Among 8 crystals of space group Pc, we look for a Young's modulus of 229 GPa within 7 GPa, calculating one candidate after another with SevenNet-l3i5 in SevenNet. Earlier calculations give the formation energy of each candidate:

| candidate | formation energy (eV/atom) |
|---|---|
| Li2AlGaO4 | -2.387 |
| Mg2SiGeN4 | -0.906 |
| CaLi2ZrS4 | -1.588 |
| HfSnS4 | -0.803 |
| MgZnPI | -0.563 |
| HfGeO4 | -2.544 |
| ZrSnS4 | -0.790 |
| TiSnS4 | -0.633 |

In earlier results for crystals of space group Pc, the formation energy and the Young's modulus mostly moved in opposite directions, with a higher formation energy matching a lower Young's modulus. This informs which candidate comes next.

The calculation for CaLi2ZrS4, the first candidate, yields a Young's modulus of 55 GPa. Since the value is below the target, we turn to HfGeO4, with a lower formation energy of -2.544 eV/atom. It returns 230 GPa. The result is close enough to 229 GPa, and this crystal completes the search.